Task: find the pressure that brings the lattice parameter a of TaC (P3m1) to 3.389 Å. The result may deviate by 0.002 Å. We compute with r2SCAN in the unnamed code. The available settings are 0, 2, 4, 6 and 8 GPa. No others can be used.

We start at 0 GPa. The result is 3.411 Å. The value so far is too high. We know that pressure usually shortens the lattice parameters. The next setting is therefore 2 GPa. It gives 3.402 Å. Draw a straight line through the last two points. It meets the target near 4.9 GPa. At 4 GPa, the closest setting, we get 3.394 Å. A straight line through the last two runs reaches the target at about 5.3 GPa. The nearest available setting is 6 GPa. It gives 3.386 Å. No available setting meets the target of 3.389 Å. It falls between the results for 4 GPa and 6 GPa. These two settings are neighbours. Neither is close enough. The nearer one is 6 GPa at 3.386 Å. Linear interpolation puts the target near 5.3 GPa.

All runs from the steps above are collected below in the order in which they were made.

```
pressure (GPa)  a (Å)
0               3.411
2               3.402
4               3.394
6               3.386
```